**Search over share of Mo replaced by W for the target lattice parameter a of ZrMo2N3 (Cmc2_1)**

Runs with PBEsol in VASP 6.6.1 determine at which share of Mo replaced by W the lattice parameter a of ZrMo2N3 (Cmc2_1) equals 2.9409 Å, within 0.0006 Å. The available runs cover 0, 25, 50, 75 and 100 % and no other settings.

Starting at 100 %, the calculation gives 2.9288 Å. The first run uses a setting at the end of the available range and gives a value that is too low. Only settings on one side remain, so the next run uses 75 %, which gives 2.9314 Å. Since the last step did not go far enough, the next run lies beyond it, at 25 %, and gives 2.9364 Å. Continuing in the same direction, we run at 0 %, which returns 2.9405 Å. The result matches the target of 2.9409 Å within the tolerance, and the search stops after four runs.